## Searching crystals that contain phosphorus for a chosen band gap

The aim is to find, among 13 crystals that contain phosphorus, a crystal with a band gap of 7.40 eV, allowing 0.09 eV. Calculations with GLLB-SC in GPAW are done for one candidate after another. The geometries were taken from an earlier relaxation with PBEsol.

We start from the mean atomic mass of the candidates, which is known and listed here.

| candidate | structure | mean atomic mass (u) |
|---|---|---|
| Ca3BiP | Pm-3m | 72 |
| LiZnPO4 | I-4 | 24 |
| AlIn2AsP2 | Imm2 | 66 |
| AlBP2 | P3m1 | 25 |
| VPO5 | C2/m | 23 |
| Ga3As2P | Imm2 | 65 |
| Ga3AsP2 | P-4m2 | 58 |
| Ga3AsP2 | Imm2 | 58 |
| GaInP2 | R3m | 62 |
| Al3SbP2 | I-4m2 | 44 |
| Al2GaP3 | Imm2 | 36 |
| Sn2P2IBr | Cm | 84 |
| Al2SbP | R3m | 52 |

Earlier results for crystals that contain phosphorus show that those with a higher mean atomic mass mostly have a smaller band gap. This trend guides the choice among the candidates. For Al2GaP3, the first candidate, the calculated band gap is 2.73 eV. That falls short of the target, which points to a lower mean atomic mass. The next candidate is LiZnPO4 (24 u), and it yields 7.44 eV. That crystal meets the target within the tolerance, so the search concludes here, having taken two runs.